# The biaxial strain in the (001) plane that gives GaAl3N4 (Cm) a chosen density

The search varies the biaxial strain in the (001) plane until the density of GaAl3N4 (Cm) matches 4.05 g/cm³ within 0.01 g/cm³, using MACE-MPA-0+D3(BJ) in MACE. Only the settings -2.25, -1.5, -0.75 and 0 % are available for this search.

The initial setting is 0 %, and the result is 4.01 g/cm³. The value so far is too low. Since stretching a crystal usually lowers its density, the search moves to -0.75 %, which gives 4.05 g/cm³. With this result inside the tolerance, the search concludes after two runs.